This search fixes the biaxial strain in the (0001) plane for which Al3InO6 (R32) reaches a density of 5.124 g/cm³, give or take 0.010 g/cm³. Calculations: PBEsol, Quantum ESPRESSO. We can run the calculations only at -2, -1, 0, +1 and +2 %.

We start at −1 % and get 5.165 g/cm³. The value so far is too high. Since stretching a crystal usually lowers its density, the next run moves to +1 %, which gives 5.024 g/cm³. Drawing a straight line through the last two points puts the target near −0.4 %. At 0 %, the nearest option, we obtain 5.094 g/cm³. Neither −1 % nor 0 % gives a result within the tolerance of the target value, although 5.124 g/cm³ lies between them and the two settings are neighbours. 0 % is closer, at 5.094 g/cm³. Drawing a straight line between the two results, the target falls at about −0.4 %.